This example asks at which strain along [100] under uniaxial stress the density of ZrMoSi3Ge (Amm2) equals 6.395 g/cm³, to within 0.004 g/cm³. We answer it by calculations in UPET 0.3.1 with PET-OMAD-S. Calculations are available only at the following settings: -2.25, -1.5, -0.75 and 0 %.

A first run at 0 % yields 6.338 g/cm³. The value so far is too low. Since stretching a crystal usually lowers its density, the next setting should lie on the side this indicates, so we try -1.5 %. It gives 6.393 g/cm³. That is close enough to 6.395 g/cm³, and the search stops after two runs.